# Searching crystals of space group Amm2 for a wanted formation energy

Among 15 crystals of space group Amm2, we want one whose formation energy is -1.4372 eV/atom, within 0.1000 eV/atom. The formation energy comes from SevenNet-l3i5 calculations in SevenNet, one crystal at a time.

We already know the mean nearest-neighbour distance of every candidate from earlier calculations:

| candidate | mean nearest-neighbour distance (Å) |
|---|---|
| CaHf2SnO6 | 2.08 |
| ZrHf2Pb3O9 | 2.12 |
| BeCdTeSe | 2.52 |
| Ba3Ti2SnO9 | 2.16 |
| GaIn3As3P | 2.55 |
| ZrHf3O8 | 2.07 |
| Zn3CdS3O | 2.24 |
| MnCoNi6 | 2.47 |
| HfTi3S7O | 2.26 |
| Cu5AgPb2 | 2.64 |
| CoPtB2 | 1.99 |
| SrCaIr2O6 | 2.11 |
| Hf2SnPbO6 | 2.09 |
| Mg14SiBi | 3.09 |
| In4As3P | 2.63 |

Earlier results for crystals of space group Amm2 show a pattern. Those with a larger mean nearest-neighbour distance mostly have a higher formation energy. This guides our choice.

The search begins with Hf2SnPbO6, which gives -2.5455 eV/atom.

The result is too low, so we go to a larger mean nearest-neighbour distance. The next candidate is HfTi3S7O (mean nearest-neighbour distance 2.26 Å). We get -1.4281 eV/atom.

The search ends here, after two runs. This is the crystal we looked for.